I wanted one of 11 crystals that contain molybdenum with a volume per atom of 14.252 Å³, within 0.400 Å³. The candidates were calculated one by one with SevenNet-l3i5 in SevenNet 0.13.0. The table lists the mean atomic mass of each candidate, which was known beforehand:

```
candidate  structure  mean atomic mass (u)
Mo2GeSn         P3m1                 95.81
TiTaWMo         Cmm2                127.15
AlRu2Mo      Heusler                 81.27
CrW2MoN4          Cm                 71.46
WMo        CsCl type                139.90
VMoC2           R-3m                 42.73
ZrNbMo2         P2/m                 94.01
VMoC            P3m1                 52.97
Mo2C            Pbcn                 67.97
MnMo            R-3m                 75.44
PtMoSe4         Cmmm                101.15
```

Looking at earlier results for crystals that contain molybdenum, those with a higher mean atomic mass tend to have a larger volume per atom. I used that to pick candidates. The first calculation is for ZrNbMo2. It gives 17.788 Å³. That's above the target. Next is Mo2C, whose mean atomic mass is lower at 67.97 u, and it gives 12.616 Å³. A straight-line fit to the last two points suggests a mean atomic mass of about 76.21 u. That makes MnMo (75.44 u) the best remaining pick, and it comes out at 13.895 Å³. MnMo meets the target with 13.895 Å³, against 14.252 Å³, after three runs.